For AlAs (zinc blende), we look for the pressure that gives a density of 3.748 g/cm³ (within 0.020 g/cm³). Calculations with MACE-MPA-0 in MACE will tell us. The available settings are 0, 1, 2 and 4 GPa. No values in between can be computed here.

We begin with a run at 0 GPa. It returns 3.620 g/cm³. We are too low at the moment. Recall that pressure raises the density. This points us to 2 GPa, which gives 3.701 g/cm³.

A linear estimate from the last two runs puts the target near 3.2 GPa. We take the closest setting we have, 4 GPa. The result is 3.777 g/cm³. None of the settings gives a result within the tolerance. The target of 3.748 g/cm³ is bracketed by the neighbours 2 GPa and 4 GPa. Of these, 4 GPa comes closest, with 3.777 g/cm³. If we join the two results by a straight line, the target sits at about 3.2 GPa.